We want to find, among 10 crystals with the fcc structure, one with an electron mean free path at 300 K of 8.5 nm give or take 2.0 nm. Each candidate is calculated in turn using the unnamed code with PBEsol.

The table below lists the Fermi velocity of each candidate, taken from earlier calculations.

```
candidate  mean Fermi velocity (×10⁵ m/s)
Cu                                 10.866
Zr                                  5.082
Na                                 10.606
Ag                                 14.190
K                                   8.044
Rb                                  7.181
Rh                                  6.201
Hf                                  4.777
Au                                 13.335
Pd                                  3.001
```

The search draws on a trend seen in earlier results for crystals with the fcc structure: a higher Fermi velocity mostly comes with a longer electron mean free path at 300 K.

First up is Ag. The calculation gives an electron mean free path at 300 K of 52.5 nm. Too high, so we pick a candidate with a lower Fermi velocity. Zr has 5.082 ×10⁵ m/s and gives 2.0 nm. A straight line through the last two results puts the target at a Fermi velocity of about 6.254 ×10⁵ m/s. Of the candidates left, Rh comes nearest with 6.201 ×10⁵ m/s, and it gives 8.4 nm. The calculation for Rh gives 8.4 nm, so the target is met. In all, three runs were needed.